Consider Ga4TeSe2S (R3m). Calculations with PBE+D3(BJ) in VASP are used to find the biaxial strain in the (0001) plane at which its volume per atom equals 24.95 Å³, to within 0.07 Å³. Only the settings 0, +1.5, +3 and +4.5 % are open to calculation, so the search proceeds over this list alone.

The first run, at +1.5 %, gives 25.40 Å³. At this stage the value is too high. It is known that stretching a crystal usually gives it more volume, and so the setting 0 % should bring the value closer to the target. The run gives 24.92 Å³. That is close enough to 24.95 Å³ to meet the tolerance, and the search is therefore finished. By interpolation between the runs, the exact target of 24.95 Å³ corresponds to about +0.09 %.